This search determines the biaxial strain in the (0001) plane that brings the mean nearest-neighbour distance of Ga4CdSb4Se (R3m) to 2.5981 Å, within 0.0020 Å. Calculations use PET-MAD-S 1.6 and are performed in UPET 0.3.1. Runs are available only at the following settings: -1.6, -0.8, 0, +0.8 and +1.6 %.

At 0 %, the calculated value is 2.6186 Å.

As stretching a crystal usually moves its atoms apart, a value that is too high indicates on which side to continue. The next run uses -0.8 % and yields 2.6078 Å.

The last two results, joined by a straight line, put the target near -1.52 %. The run is made at -1.6 %, the closest available setting, and gives 2.5972 Å.

This meets the target within the tolerance, which concludes the search.